This entry finds the biaxial strain in the (0001) plane at which the band gap of RbBrO3 (R3m) reaches 5.289 eV, within 0.006 eV. Calculations with HSE06@PBE in GPAW supply each value. The geometries rest on a prior relaxation with r2SCAN, a different method from the one used for the values. Runs are possible at -1, -0.5, 0, +0.5 and +1 % only.

At 0 %, the first calculation gives 5.258 eV. That falls short of the target. To learn which way to go, a second run at +1 % follows and returns 5.318 eV. A linear estimate from the last two runs puts the target near +0.52 %. The run at +0.5 %, the closest setting available, gives 5.286 eV. With this result inside the tolerance, the search concludes after three runs.